## Selection from crystals that contain tungsten by Debye temperature

One candidate at a time, the Debye temperature of 14 crystals that contain tungsten is calculated with SevenNet-0 in SevenNet 0.13.0 until one comes to 390.0 K, within 10.0 K. The table lists the mean nearest-neighbour distance of every candidate, taken from earlier calculations.

| candidate | structure | mean nearest-neighbour distance (Å) |
|---|---|---|
| VW2N3 | P-6m2 | 2.153 |
| Al2WMo3 | P2/m | 2.661 |
| TiTaW2 | P4mm | 2.745 |
| V2W3C5 | P-6m2 | 2.158 |
| Zn3W | Cu3Au type | 2.736 |
| TaWMoSi6 | Cm | 2.631 |
| TaW2C3 | P-6m2 | 2.219 |
| Hf4WC5 | R-3m | 2.276 |
| TiTaW2 | Cmm2 | 2.705 |
| WSiC2 | Pmc2_1 | 1.900 |
| TiW2CN2 | P-6m2 | 2.182 |
| Nb2WCN2 | P3m1 | 2.216 |
| ZrWN2 | P-3m1 | 2.221 |
| TaNbW2 | Pmmm | 2.808 |

For crystals that contain tungsten, previous results link a larger mean nearest-neighbour distance to a lower Debye temperature in most cases, which informs the next choice. The first candidate is WSiC2, with a calculated Debye temperature of 427.4 K. The value is above the target, so VW2N3 comes next. Its mean nearest-neighbour distance, 2.153 Å, is larger, and its result is 417.4 K. To bring the value down, ZrWN2 is taken next, with a larger mean nearest-neighbour distance of 2.221 Å. It gives 428.3 K. The result for ZrWN2 moved away from the target, against the rule of thumb. Mean nearest-neighbour distance alone does not decide the outcome. The search continues. Since the value is above the target, a candidate with a larger mean nearest-neighbour distance follows: Hf4WC5, at 2.276 Å. Result: 442.2 K. The result for Hf4WC5 lies further from the target, although the mean nearest-neighbour distance suggested otherwise. The search continues with this in mind. Since the value is above the target, a candidate with a larger mean nearest-neighbour distance follows: TaWMoSi6, at 2.631 Å. Result: 386.0 K. This is the crystal that was looked for, after five runs.